**Search over the share of Sn replaced by Hf for a desired band gap of SiGeSn2O8 (I-4)**

We want to find the share of Sn replaced by Hf at which SiGeSn2O8 (I-4) has a band gap of 5.4 eV, allowing a tolerance of 0.2 eV. The calculations use PBE0@PBE in GPAW 26.7.0. Before these calculations, all structures were relaxed with PBEsol. We were able to run the calculations at 0, 25, 50, 75 and 100 %, and at no other settings.

The initial setting is 25 %, and it gives 4.6 eV.

That result is too low. To see which direction raises it, a second run is made at 75 %, giving 5.7 eV.

Based on a linear estimate through the last two runs, the target should lie at about 61 %. At 50 %, the nearest available setting, the result is 5.3 eV.

Since this matches the target of 5.4 eV within the tolerance, no further runs are needed.